Problem: determine the biaxial strain in the (0001) plane that gives NaRhO2 (R-3m) a density of 6.121 g/cm³ ± 0.020 g/cm³. Method: PBEsol, as run in VASP. Calculations are available only at the following settings: -3, -1.5, 0, +1.5 and +3 %.

The first run, at +3 %, gives 5.919 g/cm³.

The value so far is too low. Since stretching a crystal usually lowers its density, the next setting is +1.5 %, which gives 6.019 g/cm³.

The last two results, joined by a straight line, meet the target at about 0.0 %. At 0 %, the available setting closest to this, the result is 6.119 g/cm³.

The target is reached within the tolerance after three runs, and the search ends here.